# Tuning the density of ZrHfN2 (P4/mmm) through the biaxial strain in the (001) plane

This search seeks the biaxial strain in the (001) plane for which the density of ZrHfN2 (P4/mmm) equals 10.034 g/cm³ within 0.020 g/cm³. All runs are PBE calculations in SIESTA. Only the settings -0.8, 0, +0.8 and +1.6 % are available for calculation.

Run 1 is at 0 % and gives 10.293 g/cm³. The last result was too high. The relevant physical fact is that stretching a crystal usually lowers its density. Accordingly, +0.8 % was chosen next. This run gave 10.169 g/cm³.

From a straight line through the last two results, the target lies at about +1.67 %. The next run is at +1.6 % and gives 10.045 g/cm³. This result matches the target of 10.034 g/cm³ within the tolerance. The search ends here, after three runs.